The search looks for the pressure that brings the mean nearest-neighbour distance of MnCo2Si (Heusler) to 2.385 Å within 0.001 Å, using PBEsol calculations in VASP. Runs are possible only at 0, 2.5, 5 and 7.5 GPa.

The first run, at 0 GPa, gives 2.407 Å. The value is too high, and pressure usually brings the atoms closer together. The next setting is therefore 2.5 GPa, with a result of 2.399 Å.

The last two runs give a linear estimate of about 6.9 GPa, so the next run is at 7.5 GPa, the nearest available setting. It gives 2.385 Å. The tolerance is met, which completes the search after three runs.